**Which of the crystals that contain scandium has the wanted elastic constant C11**

Among 15 crystals that contain scandium, we look for one with an elastic constant C11 of 357 GPa, to within 10 GPa. Each candidate is calculated in turn with PET-MAD-S 1.6, using UPET.

The table below gives the formation energy of the candidates, as found in earlier calculations.

\begin{tabular}{lr}
\hline
candidate & formation energy (eV/atom) \\
\hline
Sc3AgAs2Te2 (P-4m2) & -0.948 \\
Sc4AlGa3N8 (P-4) & -1.348 \\
Sc2AuSn (F-43m) & -0.246 \\
Sc4Zn2CuIr (R-3m) & -0.584 \\
Sc2InN3 (P4/mmm) & -1.443 \\
LiY6Sc (P-6m2) & 0.096 \\
ScTaP2 (P-3m1) & -1.176 \\
YSc2InN4 (P4mm) & -1.558 \\
ScIrSb (P-62m) & -0.823 \\
YSc2In2N5 (R3m) & -1.249 \\
Sc3InN4 (R-3m) & -1.650 \\
ScIrSi3 (I4mm) & -0.662 \\
ScHfN2 (R-3m) & -2.143 \\
ScAlIn4N6 (P3m1) & -0.610 \\
Y2ScAlN4 (R3m) & -1.762 \\
\hline
\end{tabular}

Earlier results for crystals that contain scandium show that those with a higher formation energy mostly have a lower elastic constant C11, and this guides the choice.

We start with ScIrSb, which gives 199 GPa. That is too low, so we turn to a crystal with a lower formation energy: YSc2InN4, whose formation energy is -1.558 eV/atom. It gives 354 GPa. So this is the crystal in question, and no further candidates need to be checked.